## Selecting one of the crystals of two elements by its maximum zone-centre phonon frequency without LO shift

To find a maximum zone-centre phonon frequency without LO shift of 418.4 cm⁻¹, within 20.0 cm⁻¹, among 13 crystals of two elements, I ran SCAN calculations in VASP 6.6.1 for one candidate after another. Earlier calculations provide the mean nearest-neighbour distance for every candidate, as shown in the following table.

| candidate | mean nearest-neighbour distance (Å) |
|---|---|
| AgI (rock salt) | 3.047 |
| RuSi2 (fluorite) | 2.433 |
| BeTe (zinc blende) | 2.442 |
| Si7Ge (P-43m) | 2.358 |
| CdS (zinc blende) | 2.537 |
| BaCd (CsCl type) | 3.645 |
| AgCl (rock salt) | 2.760 |
| AlP (zinc blende) | 2.367 |
| InAs (zinc blende) | 2.637 |
| AgBr (rock salt) | 2.881 |
| Mg2Sn (antifluorite) | 2.927 |
| AgF (rock salt) | 2.449 |
| SnO2 (rutile) | 2.057 |

For crystals of two elements, previous results indicate that the mean nearest-neighbour distance and the maximum zone-centre phonon frequency without LO shift tend to move in opposite directions: where the mean nearest-neighbour distance is larger, the maximum zone-centre phonon frequency without LO shift is mostly lower. This informs the order of candidates.

Starting with SnO2, the result is 777.7 cm⁻¹. Since the result is above the target, I chose a crystal with a larger mean nearest-neighbour distance, namely AgCl (2.760 Å), which gave 118.7 cm⁻¹. A linear estimate from the last two points places the target near a mean nearest-neighbour distance of 2.440 Å. The closest remaining candidate is BeTe, at 2.442 Å, which yielded 468.4 cm⁻¹. A linear estimate from the last two results points to a mean nearest-neighbour distance near 2.487 Å. The closest remaining candidate is AgF, at 2.449 Å, which gives 192.8 cm⁻¹. I have to report that the search did not turn up the crystal. From the data collected so far, and following the selection rule, its mean nearest-neighbour distance ought to lie between 2.442 Å and 2.449 Å. No candidate that has not yet been tried sits in that window. For reference, the closest result was 468.4 cm⁻¹ for BeTe.